### Search over biaxial strain in the (0001) plane for a target minimum direct gap of MoSeS (P6_3mc)

The task is to find the biaxial strain in the (0001) plane at which the minimum direct gap of MoSeS (P6_3mc) reaches 1.37 eV, within 0.01 eV. This is determined by calculations with PBE+D3(BJ) in VASP. Calculations are available only at the following settings: 0, +0.75, +1.5 and +2.25 %.

The first run, at 0 %, gives 1.60 eV. The first run used a setting at one end of the range, and its result was too high. Only settings on one side of it remain, so +0.75 % is run next. It gives 1.52 eV. A linear estimate from the last two points puts the target near +2.16 %. The run at +2.25 %, the closest available setting, gives 1.37 eV. The deviation from the target is within the tolerance, which ends the search.